# Share of Al replaced by Cd as a route to a target lattice parameter c in Al4CuPt3 (R3)

This search looks for the share of Al replaced by Cd at which the lattice parameter c of Al4CuPt3 (R3) equals 8.5486 Å, to within 0.0070 Å. All runs are done with PBE in VASP. Runs can only be done at 0, 6.25, 12.5 and 25 %.

The first run, at 6.25 %, gives 8.5241 Å. Too low so far. To learn the direction, a second run is made at 25 %, giving 8.5617 Å. Drawing a straight line through the last two results puts the target near 18.5 %. The next run is at 12.5 %, the nearest setting available, and gives 8.5288 Å. The target of 8.5486 Å falls between two neighbouring settings, 12.5 % and 25 %. Neither result is close enough. The closer of the two is 25 %, which gives 8.5617 Å. Drawing a straight line between the results, the target corresponds to about 20.0 %.